The Fermi velocity of crystals that contain vanadium: a targeted screening

Among 11 crystals that contain vanadium, we seek one whose Fermi velocity equals 4.67 ×10⁵ m/s within 0.10 ×10⁵ m/s, evaluating the candidates one after another with HSE06 in the unnamed code.

For each candidate, the mean atomic mass is already available, as shown in the following table.

```
candidate   structure  mean atomic mass (u)
VRh3       Cu3Au type                    90
V3W             Fm-3m                    84
V3W            P4/mmm                    84
Nb2V           I4/mmm                    79
VRe         CsCl type                   119
V2AlC            R-3m                    35
VS          NiAs type                    42
VGa              Cmcm                    60
VPt              Pmma                   123
VMo3            Fm-3m                    85
VW2            I4/mmm                   140
```

The choice of candidates was guided by earlier results for crystals that contain vanadium, in which a higher mean atomic mass mostly came with a higher Fermi velocity. Starting with VMo3, the calculated Fermi velocity is 8.13 ×10⁵ m/s. With the result too high, the search moves to V2AlC, whose mean atomic mass of 35 u is lower, and obtains 3.21 ×10⁵ m/s. A straight line through the last two results puts the target at a mean atomic mass of about 50 u. Of the remaining candidates, VS comes closest (42 u), and it gives 4.48 ×10⁵ m/s. The value falls short of the target, so the next candidate has a higher mean atomic mass. This is VGa, with 60 u, and it gives 4.41 ×10⁵ m/s. Against the rule of thumb, the step to VGa moved the result away from the target. The mean atomic mass is therefore not all that matters, and we carry on. With the result too low, the search moves to Nb2V, whose mean atomic mass of 79 u is higher, and obtains 4.63 ×10⁵ m/s. Its value matches the target of 4.67 ×10⁵ m/s within the tolerance, so this crystal is the one the search was looking for.